**Screening crystals of space group R3m by elastic constant C11**

Among 10 crystals of space group R3m, we look for an elastic constant C11 of 213.6 GPa, within 5.0 GPa. Calculations with PBEsol in VASP test the candidates one after another.

Below is the mean nearest-neighbour distance of each candidate, taken from earlier calculations.

| candidate | mean nearest-neighbour distance (Å) |
|---|---|
| ScInN2 | 2.1045 |
| YScN2 | 2.1309 |
| AlGaO3 | 1.8884 |
| AlGa3SbP3 | 2.4126 |
| Al3In2P5 | 2.3960 |
| AlIn4As2P3 | 2.5215 |
| AlGaIn3As5 | 2.5252 |
| MgZnO2 | 1.9695 |
| Zn5Te3Se2 | 2.5150 |
| LiAgCl2 | 2.3976 |

We can use a trend here. Earlier results for crystals of space group R3m show that the elastic constant C11 is mostly lower where the mean nearest-neighbour distance is larger. This points to the next candidate.

We start with AlGaO3. The result is 362.1 GPa. Above target, so the search turns to a larger mean nearest-neighbour distance. Al3In2P5 has 2.3960 Å and gives 137.2 GPa. The value is below the target. Next is YScN2, with a smaller mean nearest-neighbour distance of 2.1309 Å. It gives 191.5 GPa. Draw a straight line through the last two results. It reaches the target near a mean nearest-neighbour distance of 2.0230 Å. The closest remaining candidate is MgZnO2 (1.9695 Å), which gives 214.2 GPa. This is within the tolerance. It is the crystal we were looking for.